Finding the biaxial strain in the (001) plane that gives LuS (rock salt) the desired volume per atom

At which biaxial strain in the (001) plane does the volume per atom of LuS (rock salt) come to 19.527 Å³, within 0.040 Å³? The question was answered with r2SCAN calculations carried out in the unnamed plane-wave code. Runs are available at -0.75, 0, +0.75 and +1.5 % and at no other settings, which means the setting in question can only be one of these.

The search begins at 0 %, where the result is 19.263 Å³. It is known that stretching a crystal usually gives it more volume. With the current value too low, this pointed the search toward +1.5 %, and the run there gave 19.777 Å³.

Drawing a straight line through the two most recent points puts the target at roughly +0.77 %, and the run at +0.75 %, the nearest available setting, yields 19.522 Å³. That is close enough to 19.527 Å³ to fall within the tolerance, and no further runs were needed.